Sought: the thickness of a film with (100) faces at which the electron affinity of WO3 (P4/ncc) reaches 7.19 eV, within 0.08 eV. This is answered by calculations with PBE in CP2K 2026.2. Prior to these calculations, all structures had been relaxed with PBEsol. The available settings are limited to 5.3, 7.9, 10.5 and 13.2 Å.

The search begins at 13.2 Å, which gives 7.59 eV. The result from the first run, made at one end of the settings, is too high. The search is thus confined to one side, and 7.9 Å follows. The value obtained is 6.95 eV. The results at 7.9 Å and 13.2 Å bracket the target. At 10.5 Å, in between, 7.21 eV is obtained. The target of 7.19 eV is met within the tolerance. The search is complete after three runs.